Target: a density of 4.184 g/cm³ for Ca2Mn3O8 (C2/m), within 0.030 g/cm³. The share of Mn replaced by Ti is varied, and each run is calculated with PBEsol in VASP. Runs can be made at 0, 33.3, 66.7 and 100 % and at no other settings.

We start at 66.7 % and obtain 3.867 g/cm³.

This lies below the target. To find the direction, a second run is made at 0 %, which gives 4.191 g/cm³.

This is within tolerance of the target, 4.184 g/cm³, and the search ends after two runs.